Locating the biaxial strain in the (001) plane at which Zr2HfNbO8 (P-4m2) reaches a target volume per atom

Target: a volume per atom of 11.47 Å³ for Zr2HfNbO8 (P-4m2), within 0.03 Å³. Variable: biaxial strain in the (001) plane. Method: PBE in CP2K. Runs are available only at -1.5, -0.75, 0, +0.75 and +1.5 %.

Starting at 0 %, the calculation gives 11.22 Å³.

The result so far is too low, and stretching a crystal usually gives it more volume. This points to +1.5 %, which gives 11.49 Å³.

This meets the target of 11.47 Å³ within tolerance, so no further runs are needed.

Interpolating between the runs gives about +1.389 % for exactly 11.47 Å³.